Here's a search for the biaxial strain in the (110) plane at which Ca2OsH6 (Fm-3m) has a minimum direct gap of 3.077 eV (tolerance 0.003 eV). All runs are r2SCAN, done in VASP 6.6.1. The calculations can only be done at -1, 0, +1 and +2 %. Any answer has to come from that set.

Starting at 0 %, the result is 3.071 eV. That's too low, and from one run there's no telling which way to go, so the second run is at −1 %. It gives 3.078 eV. Good enough, as it's inside the tolerance, and the search ends there.